We look for the biaxial strain in its plane that gives InSe (single layer) an ionisation energy of 5.757 eV, within 0.010 eV. Each run is a PBE calculation in GPAW. Pick the setting from this list: 0, +1.2, +2.4 and +4.8 %. Other values cannot be run.

Run 1 is at 0 %. We get 5.948 eV. The result of the first run, at an end setting, is too high. This leaves settings on one side only. So +2.4 % is the next choice. It gives 5.835 eV. A linear estimate from the last two runs gives about +4.1 %. The nearest setting available is +4.8 %. There we get 5.753 eV. The result is within the tolerance. The search is done.